# Point defects in crystals that contain carbon: selection by maximum gap near the Fermi level

For 15 point defects in crystals that contain carbon, the question is which one reaches a maximum gap near the Fermi level of 6.6 eV within 0.2 eV. One candidate after another is calculated with PBEsol, using Quantum ESPRESSO 7.5.

Earlier calculations give the distance to the site's neighbours of each candidate, as listed below.

```
candidate  crystal structure                      defect  mean distance to neighbours (Å)
TiSiC2                P6_3mc  Hf-doped, cell of 32 atoms                            2.112
TiSi2C3                 P3m1  Ta-doped, cell of 48 atoms                            2.022
Mg2C3                   Pnnm                     8.33% O                            1.960
SiCO4                     P1  Ge-doped, cell of 24 atoms                            1.753
GeC              zinc blende   P-doped, cell of 32 atoms                            1.832
Si2PbC3                 P3m1  Ga-doped, cell of 36 atoms                            2.068
SiC                   P6_3mc                    4.17% As                            2.213
BeSiCO                  Pmm2   N-doped, cell of 32 atoms                            1.759
TiC              zinc blende                     6.25% N                            1.997
SnC              zinc blende  Ge-doped, cell of 32 atoms                            2.469
HfTiSi2C4               P3m1  In-doped, cell of 32 atoms                            2.205
Si5SnC6                 P3m1   B-doped, cell of 48 atoms                            1.791
CO2                 P4_12_12                       25% B                            1.462
Na2PdC2                P-3m1  Ag-doped, cell of 30 atoms                            2.000
CuCSN                 P6_3mc  Zn-doped, cell of 32 atoms                            1.974
```

Among point defects in crystals that contain carbon, a larger distance to the site's neighbours has mostly gone with a smaller maximum gap near the Fermi level in earlier results. The choice of candidate follows this. Calculation begins with Ag-doped Na2PdC2, which gives 0.6 eV. The value is below the target. Moving to a smaller distance to the site's neighbours, the search turns to CO2 with 25% B (1.462 Å), which gives 6.6 eV. The result matches the target of 6.6 eV within the tolerance, so this is the crystal that was looked for.